Which biaxial strain in its plane gives GeSe (single layer) an electron affinity of 3.840 eV, to within 0.009 eV? This is determined by calculations with LDA in Quantum ESPRESSO 7.5. Geometries were taken from a prior relaxation with PBEsol. Calculations are limited to -1.5, 0, +1.5 and +3 %.

At 0 %, the result is 3.661 eV. The value is too low, and a single point gives no direction. A second run at +1.5 % gives 3.708 eV. Not yet far enough. The search continues to +3 %, where the result is 3.834 eV. This matches the target within tolerance. Three runs in total.